# Selection by Young's modulus from crystals of space group Fm-3m that contain fluorine

The task in this entry is to find, among 13 crystals of space group Fm-3m that contain fluorine, one whose Young's modulus is 109.4 GPa within 4.0 GPa. Each candidate is calculated separately with PBEsol in VASP. I list the formation energy of each candidate as found in earlier calculations.

```
candidate  formation energy (eV/atom)
LuYF6                          −4.064
Cs2CdPbF6                      −2.486
Cs2InAgF6                      −2.377
Cs2MnF6                        −2.742
K2GaAgF6                       −2.418
Cs2SnF6                        −2.776
YScF6                          −4.047
LiSbF6                         −2.551
Cs2NaScF6                      −3.341
Cs2PdF6                        −2.174
K2MgZnF6                       −2.941
RbKMg2F6                       −3.305
CsKMg2F6                       −3.262
```

I choose candidates with the help of earlier results for crystals of space group Fm-3m that contain fluorine: in these, the formation energy and the Young's modulus mostly move in opposite directions, so a higher formation energy points to a lower Young's modulus.

For K2MgZnF6, the first candidate, the result is 104.7 GPa.

That is too low, so I turn to a crystal with a lower formation energy: CsKMg2F6, whose formation energy is −3.262 eV/atom. It gives 110.2 GPa.

So this is the crystal the search was meant to find.